HfAl2PbO6 (I-42m): the pressure is sought at which the minimum direct gap equals 3.14 eV within 0.01 eV. Runs use PBEsol in GPAW. The available settings are limited to 0, 5, 10 and 20 GPa.

At 0 GPa the result is 3.23 eV.

Run one sat at the edge of the available settings and came out too high. With one side left to search, 10 GPa is next. Result: 3.09 eV.

By a linear estimate the target lies at about 6.4 GPa. The next run is at the nearest available setting, 5 GPa: 3.16 eV.

The search stops with no accepted setting. The results for 5 GPa and 10 GPa, which are neighbouring settings, enclose the target of 3.14 eV, but both miss the tolerance. 5 GPa gives the nearest value, 3.16 eV. A linear estimate places the target near 6.4 GPa.